I search 12 crystals that contain phosphorus for an effective electron mass of 0.48 mₑ, allowing 0.02 mₑ. One candidate at a time, I compute the effective electron mass with r2SCAN in the unnamed code.

I start from the minimum direct gaps found in earlier calculations, listed here for each candidate.

| candidate | minimum direct gap (eV) |
|---|---|
| KInP2S7 (C2) | 2.530 |
| Ga6SbAsP4 (C222) | 1.160 |
| GaAlP2 (P3m1) | 1.978 |
| AlIn2AsP2 (Cm) | 1.384 |
| Ga4InP5 (R3m) | 1.526 |
| GaIn2AsP2 (Cm) | 0.842 |
| In6SbAsP4 (C222) | 0.469 |
| In3AsP2 (I-4m2) | 0.682 |
| In4AsP3 (R3m) | 0.676 |
| GaIn5P6 (P3m1) | 0.837 |
| GaIn6P7 (R3) | 1.164 |
| Zn2GaPN4 (I-4) | 3.388 |

In earlier results for crystals that contain phosphorus, the effective electron mass is mostly larger when the minimum direct gap is larger. This tells me which candidate to try.

1. I start with AlIn2AsP2, whose effective electron mass comes out as 0.10 mₑ.
2. The value is too low, so the next candidate is GaAlP2, with a larger minimum direct gap of 1.978 eV. It yields 0.33 mₑ.
3. I draw a straight line through the last two results. It meets the target at a minimum direct gap near 2.365 eV, so I take KInP2S7, with 2.530 eV, and get 1.58 mₑ.

Answer: no match found. Going by the results so far and the rule I followed, the minimum direct gap of the wanted crystal should lie between 1.978 eV and 2.530 eV. No untried candidate falls in this interval. The nearest value came from GaAlP2, with 0.33 mₑ.